The question is which pressure brings the band gap of RbPb2I5 (I4/mcm) to 1.94 eV, within 0.02 eV. Calculations with PBE+D3(BJ) in GPAW 26.7.0 answer it. The structures were relaxed beforehand with PBEsol. The set of possible settings is limited to 0, 2, 4 and 6 GPa.

Starting at 4 GPa yields 1.73 eV.

Too low. A probe at 0 GPa is needed to find the direction. It yields 1.94 eV.

This meets the target of 1.94 eV within the tolerance. The search stops after two runs.